The target is a volume per atom of 23.465 Å³ for TiTeSe (P-3m1), within 0.050 Å³. To find the biaxial strain in the (0001) plane that gives it, runs with PBE+D3(BJ) in VASP were made. At present, runs can be set up at -2, -1, 0, +1 and +2 % only.

Starting at 0 %, the calculation yields 23.632 Å³.

So far the value is too high. Since stretching a crystal usually gives it more volume, the next setting lies on the side that corrects this, and -1 % gives 23.447 Å³.

That is close enough to 23.465 Å³, so the search stops after two runs.

An interpolation between the runs places exactly 23.465 Å³ at about -0.90 %.